**Which of the crystals of three elements has the density of states near the Fermi level we want?**

Which of 10 crystals of three elements has a density of states near the Fermi level of 0.239 states/eV per atom, within 0.010 states/eV per atom? Calculations with PBE in PySCF 2.15.1, one candidate at a time, can find out. The atoms sit where a prior relaxation with r2SCAN placed them.

Known values of mean atomic mass for all candidates are collected below.

```
candidate  structure  mean atomic mass (u)
Cd2TeS        P4/mmm                    96
HfRhGe         P-62m                   118
SiGe5Sn2        P3m1                    79
SiSn2C5         P3m1                    41
Ge4SnPb        I-4m2                   103
NbW2Mo            Pm                   139
SiSn2Pb5        P3m1                   163
In4Au3Sn2       P3m1                   143
AgSbTe2         R-3m                   121
Au4SnSb           R3                   171
```

Among crystals of three elements, a higher mean atomic mass has mostly gone together with a higher density of states near the Fermi level in earlier results, and that pattern guides the search. The first candidate is In4Au3Sn2, and its density of states near the Fermi level comes out as 0.351 states/eV per atom. Since the value is above the target, AgSbTe2 follows, its mean atomic mass of 121 u being lower. It returns 0.237 states/eV per atom. That matches the target of 0.239 states/eV per atom, so this crystal is the one sought.